The volume per atom as a selection criterion for crystals of space group P3m1

The task is to find, among 9 crystals of space group P3m1, one with a volume per atom of 23.7 Å³ ± 0.6 Å³. Candidates are calculated one after another with LDA in GPAW 26.7.0.

Known values of the mean atomic mass for the candidates are as follows.

| candidate | mean atomic mass (u) |
|---|---|
| NbGeC2 | 47.39 |
| Si3Ge5Pb3C | 90.08 |
| CoCuSnBi | 112.54 |
| TiSiC2 | 24.99 |
| AlBAsN | 31.68 |
| ZnGeN2 | 41.51 |
| ZnCdTe2 | 108.25 |
| Cd6Te2SeS3 | 92.07 |
| Al3Ga5Se8 | 66.33 |

Among crystals of space group P3m1, a higher mean atomic mass has mostly gone together with a larger volume per atom in earlier results. The search uses this as a guide.

Candidate 1 is Cd6Te2SeS3, giving 27.0 Å³.

Since the value is too high, the next crystal should have a lower mean atomic mass. The choice is Al3Ga5Se8, at 66.33 u, and it yields 23.6 Å³.

With this the search is complete. This crystal meets the target of 23.7 Å³ within the tolerance.